This entry searches 15 films with (010) faces that contain phosphorus for an ionisation energy of 4.691 eV within 0.030 eV, calculating one candidate at a time by PBE in VASP. For each candidate, the table gives its mean nearest-neighbour distance from earlier calculations.

\begin{tabular}{lrrr}
\hline
candidate & crystal structure & film & mean nearest-neighbour distance (Å) \\
\hline
Ga6As5P(010) & Cm & 6.1 Å & 2.442 \\
In3SbAsP(010) & Imm2 & 6.6 Å & 2.667 \\
P2Te3(010) & Pnma & 5.8 Å & 2.538 \\
Al6SbAs4P(010) & Cm & 12.3 Å & 2.451 \\
Al2AsP(010) & Cm & 11.9 Å & 2.387 \\
Al4SbAsP2(010) & Cm & 4.1 Å & 2.370 \\
Ga3As2P(010) & Imm2 & 18.0 Å & 2.416 \\
AlGa2InP4(010) & Cm & 7.9 Å & 2.380 \\
Ca4AsPI2(010) & C2/m & 4.4 Å & 2.837 \\
Al2GaAsP2(010) & Imm2 & 7.9 Å & 2.373 \\
Al2Ga4Sb4AsP(010) & – & 9 Å, P at the surface & 2.554 \\
AlGa2P2N(010) & – & 7 Å, P at the surface & 2.048 \\
RuP4(010) & P-1 & 13.2 Å & 2.233 \\
Al2Ga2AsP3(010) & Cm & 9.8 Å & 2.367 \\
AlGa5P6(010) & Cm & 5.8 Å & 2.360 \\
\hline
\end{tabular}

The choice is guided by a trend seen earlier for films with (010) faces that contain phosphorus. Where the mean nearest-neighbour distance is larger, the ionisation energy is mostly lower. AlGa2P2N(010) comes first and gives 5.527 eV. That is too high, so I turn to a crystal with a larger mean nearest-neighbour distance: AlGa2InP4(010), whose mean nearest-neighbour distance is 2.380 Å. It gives 5.452 eV. Too high. I therefore pick In3SbAsP(010), whose mean nearest-neighbour distance is larger at 2.667 Å, and obtain 4.686 eV. This crystal fits 4.691 eV, and it ends the search after three runs.